Selecting from crystals of two elements by phonon-limited resistivity at 300 K

Which of 13 crystals of two elements has a phonon-limited resistivity at 300 K of 19.3 μΩ cm, within 2.0 μΩ cm? We calculated the phonon-limited resistivity at 300 K with r2SCAN in the unnamed code, one candidate at a time. Earlier calculations provide the Drude plasma energy for all candidates. The table lists them.

| candidate | structure | Drude plasma energy (eV) |
|---|---|---|
| CuRu5 | P-6m2 | 6.74 |
| Zr2S | P6_3/mmc | 2.73 |
| AlCo | CsCl type | 3.82 |
| ScTe | NiAs type | 3.13 |
| InAg | WC type | 7.57 |
| SrCd | CsCl type | 5.19 |
| AlRu5 | P-6m2 | 5.95 |
| ScGa3 | Cu3Au type | 7.14 |
| LiZn | Fd-3m | 8.06 |
| Pt3Ir | P4/mmm | 7.22 |
| Mo2P3 | P-6m2 | 2.70 |
| LiPd | WC type | 6.27 |
| LuAu | CsCl type | 6.24 |

The choice of candidates followed a trend from earlier results for crystals of two elements. In these, the phonon-limited resistivity at 300 K mostly falls as the Drude plasma energy rises.

For InAg, the first candidate, the phonon-limited resistivity at 300 K is 13.3 μΩ cm. To raise the result, we chose CuRu5, whose Drude plasma energy is lower (6.74 eV). This gives 12.4 μΩ cm. For CuRu5, the value went the wrong way. The Drude plasma energy alone does not decide the result. To raise the result, we chose AlRu5, whose Drude plasma energy is lower (5.95 eV). This gives 13.2 μΩ cm. The value is too low. The next candidate, SrCd, has a lower Drude plasma energy of 5.19 eV and gives 19.4 μΩ cm. This crystal meets the target of 19.3 μΩ cm, and the search ends.